Calculations with LDA in CP2K 2026.2 are used to find out which strain along [001] under uniaxial stress brings the minimum direct gap of Zn5Se2S3 (Cm) to 1.313 eV, to within 0.009 eV. Before these calculations, the crystal structures were relaxed with r2SCAN, which is another method. No settings other than 0, +1, +2 and +3 % can be used in the calculations.

At 0 %, the first calculation gives 1.430 eV. Since the first result was too high and it came from the setting at the very end of the range, the search had to move in the only direction left. This led to +1 %, which gave 1.377 eV. A straight line through the last two runs reaches the target at about +2.2 %. The nearest setting available is +2 %, which gives 1.319 eV. This meets the target of 1.313 eV within the tolerance, and the search ends.

For reference, the runs described so far are summarised below in the order in which they were done.

```
strain (%)  minimum direct gap (eV)
0                             1.430
1                             1.377
2                             1.319
```